For SrS (rock salt), the thickness of a film with (110) faces is sought that gives a mean nearest-neighbour distance of 2.8081 Å to within 0.0070 Å. Each setting is evaluated with r2SCAN in VASP. Runs can be carried out at 4.2, 8.5, 12.7 and 16.9 Å, and at no other settings.

At 8.5 Å, the initial calculation yields 2.8936 Å.

This is above the target, and a single run does not show in which direction to move, so a second run is made at 12.7 Å. It gives 2.9336 Å.

Since the last step moved away from the target, the search turns to the other side, to 4.2 Å, which gives 2.8117 Å.

With this value inside the tolerance, no further runs are needed.

The runs described above are listed below in the order in which they were carried out.

```
thickness (Å)	mean nearest-neighbour distance (Å)
8.5	2.8936
12.7	2.9336
4.2	2.8117
```